## Searching crystals that contain calcium for a wanted band gap

The goal is to find, among 11 crystals that contain calcium, one with a band gap of 3.373 eV to within 0.100 eV. We compute the band gap candidate by candidate, using HSE06+D3(BJ) in VASP 6.6.1. Just so it's clear where the structures come from, they had been relaxed with PBEsol beforehand, not with the method used for these values. For every candidate, we already know the mean atomic mass, listed here:

```json
[
  {"candidate": "Ca3PN", "structure": "Pnma", "mean atomic mass (u)": 33.04},
  {"candidate": "CaGaSiH", "structure": "P3m1", "mean atomic mass (u)": 34.72},
  {"candidate": "CaCu2SiTe4", "structure": "I-42m", "mean atomic mass (u)": 88.21},
  {"candidate": "CaGaSnH", "structure": "P3m1", "mean atomic mass (u)": 57.38},
  {"candidate": "SrCaH4", "structure": "Pmc2_1", "mean atomic mass (u)": 21.96},
  {"candidate": "Ca12As3PN4", "structure": "Pm", "mean atomic mass (u)": 39.64},
  {"candidate": "Ca2SO", "structure": "P4/mmm", "mean atomic mass (u)": 32.05},
  {"candidate": "Ca8Bi4SO", "structure": "Cmmm", "mean atomic mass (u)": 86.04},
  {"candidate": "Ca12AsP3N4", "structure": "Pm", "mean atomic mass (u)": 35.24},
  {"candidate": "Ca3SbN", "structure": "Pm-3m", "mean atomic mass (u)": 51.20},
  {"candidate": "CaGeCS", "structure": "Pmm2", "mean atomic mass (u)": 39.19}
]
```

Going by earlier results for crystals that contain calcium, those whose mean atomic mass is higher mostly have a band gap that is smaller. That steers the next pick. The search opens with Ca3SbN, with a band gap of 1.085 eV. The result lies below the target. The next candidate therefore has a lower mean atomic mass, namely SrCaH4 at 21.96 u, and gives 4.076 eV. From a straight line through the last two results, we'd want a mean atomic mass around 28.83 u. That points to Ca2SO (32.05 u), with a result of 3.541 eV. If the change between the last two results were linear, the target would sit at a mean atomic mass of about 35.22 u. Among those left, Ca12AsP3N4 is closest at 35.24 u. It gives 2.013 eV. This undershoots. The search turns to Ca3PN, whose mean atomic mass is lower at 33.04 u. The result is 2.128 eV. So this is where the search ends up after five runs. From the results so far and the rule we used to steer it, the crystal we want should have a mean atomic mass between 32.05 u and 33.04 u, with 3.373 eV as the goal. None of the candidates we haven't tried yet falls inside that range. The closest result was for Ca2SO, at 3.541 eV.